We're looking among 11 crystals that contain tin for one with a bulk modulus of 211.13 GPa, to within 7.00 GPa. We work through them one by one, using MACE-MPA-0 in MACE.

Here is the mean nearest-neighbour distance of each candidate, from earlier calculations:

| candidate | structure | mean nearest-neighbour distance (Å) |
|---|---|---|
| La4Sn2Pb | I-42d | 3.275 |
| Ni3SnBi | P-6m2 | 2.524 |
| Li8Cd4Pd3Sn | Pm-3m | 2.735 |
| Zr2TiSnTe8 | P2/m | 2.855 |
| SiGe2SnO8 | P-1 | 1.857 |
| CaMg5GeSnO2 | Amm2 | 2.348 |
| Ba3ZrSn2O9 | Cmmm | 2.261 |
| Ni12Sn3Sb | Pmm2 | 2.563 |
| GeSnO3 | Cm | 1.910 |
| SnPb3O | Pm-3m | 2.746 |
| TiSi2SnO8 | Cmmm | 1.839 |

For crystals that contain tin, a larger mean nearest-neighbour distance has mostly gone with a lower bulk modulus in earlier results, so that's a useful guide here.

1. We begin with Li8Cd4Pd3Sn and get a bulk modulus of 43.13 GPa.
2. This is too low. A crystal with a smaller mean nearest-neighbour distance is next. This is TiSi2SnO8, with a mean nearest-neighbour distance of 1.839 Å. It gives 232.75 GPa.
3. A linear estimate from the last two runs points to a mean nearest-neighbour distance of around 1.941 Å. So next is GeSnO3, at 1.910 Å, and the result is 43.29 GPa.
4. Too low. Next is SiGe2SnO8, whose mean nearest-neighbour distance is smaller at 1.857 Å, and it gives 213.00 GPa.

That's within the tolerance of the target, so we have found our crystal.